**Locating the pressure at which Lu2TlAg (Heusler) reaches a target lattice parameter a**

Calculations with PBEsol in VASP 6.6.1 determine at which pressure the lattice parameter a of Lu2TlAg (Heusler) comes to 7.165 Å within 0.009 Å. The available settings are limited to 0, 1.5, 3, 4.5 and 6 GPa.

The first run, at 0 GPa, gives 7.184 Å. So far the result is too high. From physics, pressure usually shortens the lattice parameters. This points to 3 GPa, and the run gives 7.099 Å. The runs at 0 GPa and 3 GPa fall on either side of the target. We choose 1.5 GPa, between them, and find 7.140 Å. Between 0 GPa and 1.5 GPa, two adjacent settings, the result passes the target of 7.165 Å, but neither run lands within the tolerance. We report 0 GPa as the closest, with 7.184 Å. Linear interpolation places the target at about 0.6 GPa.